Locating a target density for HfAl3 (I4/mmm) by varying the biaxial strain in the (100) plane

The question is at which biaxial strain in the (100) plane the density of HfAl3 (I4/mmm) reaches 6.28 g/cm³, to within 0.01 g/cm³. Calculations with VASP at the r2SCAN level are used to answer it. Calculations are, however, available only at 0, +0.75, +1.5 and +2.25 %, so the answer must be drawn from these settings alone.

The first run, at +1.5 %, gives 6.26 g/cm³. 0 % is the setting taken next. The reasoning is straightforward: the value is at present too low, and stretching a crystal usually lowers its density. At 0 % the calculation gives 6.40 g/cm³. With the target enclosed by the runs at 0 % and +1.5 %, the calculation is repeated at +0.75 %, which gives 6.33 g/cm³. The search ends without success. Settings +0.75 % and +1.5 % are adjacent and bracket the target of 6.28 g/cm³, yet both results fall outside the tolerance. Of these, +1.5 % comes closest, giving 6.26 g/cm³, and a straight line between the two results would meet the target at roughly +1.29 %.